# Finding the pressure that gives CaCO3 (R-3c) a chosen lattice parameter a

I want to find the pressure at which CaCO3 (R-3c) has a lattice parameter a of 5.0295 Å, within 0.0040 Å. For this I use SevenNet-0+D3(BJ) in SevenNet. I can only run the calculation at 0, 2.5, 5 and 7.5 GPa, so I will restrict the search to these settings.

I begin at 0 GPa, which gives 5.0373 Å.

Since the value is too high and pressure usually shortens the lattice parameters, I shift to 5 GPa. The result there is 5.0048 Å.

With the target somewhere between the results at 0 GPa and 5 GPa, I choose 2.5 GPa next. There I get 5.0168 Å.

The target 5.0295 Å lies between the results for 0 GPa and 2.5 GPa, which are neighbouring settings, but neither is close enough. The nearer of the two is 0 GPa, with 5.0373 Å. A straight line between them would reach the target at about 1.0 GPa.